This search finds the strain along [1-100] under uniaxial stress that gives HfAl (WC type) a uniaxial stress of -0.485 GPa, within 0.100 GPa. Each run is a PBE calculation in VASP 6.6.1. Only the settings -2, -1, +1 and +2 % can be computed.

Starting at +1 %, the value is 0.770 GPa. The current value is too high, and more stretching needs more tensile stress. This points to -2 % as the next setting. It gives -0.970 GPa.

Drawing a straight line through the last two points puts the target near -1.2 %. At -1 %, the nearest available setting, the value is -0.506 GPa. This is within the tolerance, so the search ends.